**AlCuTe2 (I-42d): adjusting strain along [100] under uniaxial stress to reach a chosen uniaxial stress**

We want to find the strain along [100] under uniaxial stress at which the uniaxial stress of AlCuTe2 (I-42d) reaches −0.814 GPa, within 0.070 GPa. To answer this, we run calculations with HSE06 in VASP. We can only run the calculations at -1.6, -0.8, +0.8 and +1.6 %.

At +0.8 %, our first run yields 0.328 GPa. The current value is too high, and more stretching needs more tensile stress. The next setting is therefore −1.6 %. It returns −0.767 GPa. This meets the target of −0.814 GPa within the tolerance, and the search finishes after two runs.